Thickness of a hydrogen-capped film with (100) faces and the ionisation energy of GeSn (Pmma)

For GeSn (Pmma), the thickness of a hydrogen-capped film with (100) faces is sought that gives an ionisation energy of 4.207 eV to within 0.030 eV. Each setting is evaluated with LDA in CP2K 2026.2. Calculations are available only at 4.3, 6.5, 8.6 and 10.8 Å, so the question can be answered only for these settings.

The first run, at 8.6 Å, gives 4.279 eV. Because the value exceeds the target and one run gives no direction, the next calculation is made at 4.3 Å, with the result 4.744 eV. The previous step was in the wrong direction. A run on the opposite side, at 10.8 Å, yields 4.208 eV. In total three runs were needed, as this result falls within the tolerance.